Which of 11 crystals of space group I-42m has a band gap of 6.3 eV, within 0.2 eV? The band gap is calculated with GLLB-SC in GPAW 26.7.0 for one candidate at a time. The crystal structures had been relaxed beforehand with PBE. The following table gives the known mean atomic mass of every candidate.

| candidate | mean atomic mass (u) |
|---|---|
| ZnIn2Se4 | 87.3 |
| Li3PS4 | 22.5 |
| Y2ZnSe4 | 79.9 |
| ZrHf2TiO8 | 52.0 |
| ZnGa2S4 | 47.6 |
| Cu2HgI4 | 119.3 |
| Zr3HfO8 | 48.3 |
| Zn4TeSe2S | 72.4 |
| Zr3SnO8 | 43.4 |
| VCu3O4 | 38.2 |
| TiCdCu2Te4 | 99.7 |

Since earlier results for crystals of space group I-42m mostly pair a higher mean atomic mass with a smaller band gap, the candidates are chosen accordingly.

The first candidate is ZrHf2TiO8, whose band gap comes out as 5.6 eV. The result is too low. The next candidate therefore has a lower mean atomic mass: Zr3SnO8, at 43.4 u, which gives 6.4 eV. The result agrees with 6.3 eV within the tolerance, which identifies this crystal as the one sought.